Crystals that contain aluminium screened by band gap

Task: among 10 crystals that contain aluminium, find one with a band gap of 6.3 eV (tolerance 0.2 eV). Method: G0W0@PBE, in VASP, one candidate per run. Before these calculations, the structures had been relaxed with PBEsol.

Each candidate, with its mean atomic mass, which is already known:

| candidate | structure | mean atomic mass (u) |
|---|---|---|
| Al2GaInP4 | R3m | 45.3 |
| Sc2AlInN4 | P-4m2 | 36.0 |
| AlIn3P4 | P3m1 | 61.9 |
| Al3As2P | I-4m2 | 43.6 |
| ScAlO3 | R3m | 24.0 |
| KAlAgF5 | Pmmm | 33.6 |
| AlF3 | R-3c | 21.0 |
| ScAlIn2O6 | P-6m2 | 39.8 |
| AlIn2N3 | I-4m2 | 49.8 |
| AlB2As3 | Imm2 | 45.6 |

In earlier results for crystals that contain aluminium, the band gap is mostly smaller where the mean atomic mass is higher. This is used to select among the candidates.

For AlIn2N3, the first candidate, the band gap is 1.1 eV. Too low. Next candidate, lower in mean atomic mass: Sc2AlInN4 (36.0 u), with 2.7 eV. Since the last result is too low, the next candidate has a lower mean atomic mass: ScAlO3, at 24.0 u, giving 6.4 eV. This crystal is the one sought, and the search ends.